## Finding the pressure that gives HfSn3O8 (Cmmm) a chosen band gap

We want the band gap of HfSn3O8 (Cmmm) to come to 2.51 eV, within 0.01 eV, and ask which pressure achieves this. The answer comes from HSE06@PBE calculations in GPAW 26.7.0. The atomic positions and cell shapes come from an earlier relaxation with r2SCAN. The choice is restricted to 0, 1.5, 3 and 4.5 GPa, since these are the only settings at which a run can be made.

Our first calculation is made at 0 GPa. It gives 2.45 eV.

Starting at an end of the range gave a value that was too low. That leaves a single direction to search in, and the next choice is 1.5 GPa. It yields 2.51 eV. That is close enough to the target of 2.51 eV, so we stop.